### Matching a target transverse speed of sound within crystals of space group Pmmm

The question is which of 12 crystals of space group Pmmm reaches a transverse speed of sound of 2.87 km/s within 0.09 km/s. Each candidate gets its own PBE calculation in VASP. The volume per atom of each candidate is known from earlier calculations:

| candidate | volume per atom (Å³) |
|---|---|
| Ti2AlCu | 15.3 |
| FeNi2Pt | 12.5 |
| CsSnI2Cl | 44.0 |
| HfWSiGe | 16.6 |
| CsGeI2Cl | 39.2 |
| MnCoPd2 | 13.9 |
| MnCo3 | 10.7 |
| ZrTaSi2 | 16.9 |
| CsPbI2Cl | 45.7 |
| TiVSi2 | 13.8 |
| AgIrRu2 | 14.9 |
| NaLi3H4 | 9.6 |

I rely on a trend seen in earlier results for crystals of space group Pmmm: those with a larger volume per atom mostly have a lower transverse speed of sound.

1. For TiVSi2, the first candidate, I get 3.50 km/s.
2. The result is too high. Next is ZrTaSi2, whose volume per atom is larger at 16.9 Å³, and it gives 2.88 km/s.

That matches the target of 2.87 km/s, so the search ends here after two runs.